Search among crystals of space group Pm that contain phosphorus for a given lattice parameter b

The question is which of 9 crystals of space group Pm that contain phosphorus reaches a lattice parameter b of 4.21 Å, with a tolerance of 0.01 Å. Candidates are calculated individually with WC in SIESTA 5.4.2. For each candidate, the mean atomic mass is available in advance:

```
candidate	mean atomic mass (u)
In4AsP3	78.39
Al2GaInSbAsP2	62.14
AlGa2BP2N2	33.40
Ga4AsP3	55.84
AlGaIn2P4	56.28
Al4AsP3	34.47
Al2Ga2As3P	56.14
K4Na4AsPCl2	35.43
Al2Ga2AsP3	45.16
```

In earlier results for crystals of space group Pm that contain phosphorus, the mean atomic mass and the lattice parameter b mostly rise together: a higher mean atomic mass comes with a larger lattice parameter b. This is used to select candidates.

Starting with Al4AsP3, the result is 3.91 Å. Since the value is below the target, a crystal with a higher mean atomic mass is chosen next. This is Al2Ga2AsP3 (45.16 u), which gives 3.91 Å. The value falls short of the target, so the search moves to a higher mean atomic mass. AlGaIn2P4, at 56.28 u, gives 4.02 Å. Joining the two most recent results by a straight line indicates a mean atomic mass of about 75.49 u. Among those left, In4AsP3 (78.39 u) lies nearest and gives 4.21 Å. This crystal meets the target, which ends the search.